Which of 10 crystals of space group Pmn2_1 has a minimum direct gap of 0.95 eV, to within 0.10 eV? We calculate the minimum direct gap for one candidate at a time, using r2SCAN in the unnamed code.

From earlier calculations we have the formation energy for each candidate. These values are shown below.

| candidate | formation energy (eV/atom) |
|---|---|
| TiWO5 | -2.65 |
| HgSO4 | -1.14 |
| CsRbPb2Cl6 | -1.77 |
| Ag3AsS4 | -0.17 |
| ZnCu2SiS4 | -0.70 |
| B2PN | -0.36 |
| TiGeO4 | -2.56 |
| Ag3PSe4 | -0.16 |
| CsRbPb2Br6 | -1.60 |
| CsRbPb2I6 | -1.34 |

For crystals of space group Pmn2_1, earlier results indicate that formation energy and minimum direct gap mostly run against each other. A higher formation energy tends to mean a smaller value of minimum direct gap, and we let this steer the search.

The search opens with CsRbPb2I6, whose minimum direct gap is 2.89 eV. The value lies above the target, so the next candidate should have a higher formation energy. We take Ag3PSe4, with -0.16 eV/atom, and obtain 0.98 eV. This is the crystal we were looking for, and it took two runs to find it.